This search finds the biaxial strain in its plane for which Bi2Te2Se (single layer) reaches an effective hole mass of 0.605 mₑ, with a tolerance of 0.010 mₑ. Runs use PBE+D3 in CP2K 2026.2. Permitted settings for the runs are -0.75, 0, +0.75 and +1.5 %. Intermediate values are not available.

At 0 %, the result is 0.328 mₑ.

Below target, direction unknown. Next run at +0.75 %: 0.601 mₑ. With this result inside the tolerance, the search ends. It took two runs.